Which biaxial strain in the (001) plane brings the volume per atom of Al5CuWMo (P4/mmm) to 14.56 Å³, within 0.04 Å³? PBE calculations in Quantum ESPRESSO 7.5 give the answer. The only available settings are -1.6, -0.8, 0, +0.8 and +1.6 %.

At −1.6 %, the first run gives 14.39 Å³. The value so far is too low. Since stretching a crystal usually gives it more volume, the next run uses −0.8 %, which gives 14.57 Å³. This is within tolerance of the target, so the search ends.